**Selecting a crystal by minimum direct gap from crystals that contain oxygen**

Among 13 crystals that contain oxygen, we look for one whose minimum direct gap equals 1.93 eV, within 0.10 eV, calculating one candidate after another with PBE in PySCF. A relaxation with r2SCAN precedes these calculations and supplies the crystal structures.

The following table gives the mean atomic mass of the candidates, known before the search.

```json
[
  {"candidate": "SiO2", "structure": "P6_422", "mean atomic mass (u)": 20},
  {"candidate": "SiGeN2O", "structure": "Cc", "mean atomic mass (u)": 29},
  {"candidate": "HfSnSO2", "structure": "P4/mmm", "mean atomic mass (u)": 72},
  {"candidate": "SrCaSn2O6", "structure": "Fm-3m", "mean atomic mass (u)": 46},
  {"candidate": "LaNbO4", "structure": "P-4m2", "mean atomic mass (u)": 49},
  {"candidate": "LuNbO4", "structure": "P-4m2", "mean atomic mass (u)": 55},
  {"candidate": "WGeO4", "structure": "P2_13", "mean atomic mass (u)": 53},
  {"candidate": "CaHfAl2O6", "structure": "R32", "mean atomic mass (u)": 37},
  {"candidate": "ZrHf2O6", "structure": "P-3m1", "mean atomic mass (u)": 60},
  {"candidate": "CaTiAl2O6", "structure": "R32", "mean atomic mass (u)": 24},
  {"candidate": "Hf2TiO6", "structure": "P-3m1", "mean atomic mass (u)": 56},
  {"candidate": "CaO", "structure": "rock salt", "mean atomic mass (u)": 28},
  {"candidate": "ScNbO4", "structure": "P-4m2", "mean atomic mass (u)": 34}
]
```

The choice follows a trend in earlier results for crystals that contain oxygen: where the mean atomic mass is higher, the minimum direct gap is mostly smaller. The first candidate is CaHfAl2O6, with a minimum direct gap of 3.99 eV. To bring the result down toward the target, we choose a higher mean atomic mass: Hf2TiO6 with 56 u, giving 2.02 eV. This crystal matches the target of 1.93 eV, so no further candidate is needed.